# Selecting from crystals that contain tantalum by effective hole mass

We calculate the effective hole mass of 12 crystals that contain tantalum one after another, with r2SCAN in VASP 6.6.1, until one lands within 0.06 mₑ of 0.89 mₑ.

The table lists the minimum direct gap of every candidate, taken from earlier calculations.

| candidate | minimum direct gap (eV) |
|---|---|
| Ta2O5 (Cmmm) | 3.3 |
| K2TaAgS4 (Fddd) | 2.8 |
| TaNbIn2O8 (P2) | 4.1 |
| TaSn2BiO6 (R-3) | 2.5 |
| TaFeSb (half-Heusler) | 1.7 |
| YTaNbAlO8 (P2) | 4.0 |
| Ta2O5 (Pmm2) | 3.1 |
| TaPbNO2 (P4/mmm) | 0.9 |
| Lu2TaNbO8 (P2) | 4.1 |
| LiTa2AgO6 (Cmmm) | 1.9 |
| LaTaO4 (Cmmm) | 3.2 |
| TaSN (C2/m) | 1.9 |

Earlier results for crystals that contain tantalum show a trend: the minimum direct gaps and effective hole masses mostly rise together. This trend steers the choice of the next candidate.

1. The search begins with YTaNbAlO8, whose effective hole mass is 1.92 mₑ.
2. The result exceeds the target. We move to a smaller minimum direct gap and pick LiTa2AgO6 (1.9 eV), which gives 0.97 mₑ.
3. From a straight line through the last two points, the target falls at a minimum direct gap of about 1.7 eV. We take TaFeSb (1.7 eV), the nearest one left, and get 0.92 mₑ.

This is the crystal sought. The search takes three runs in all.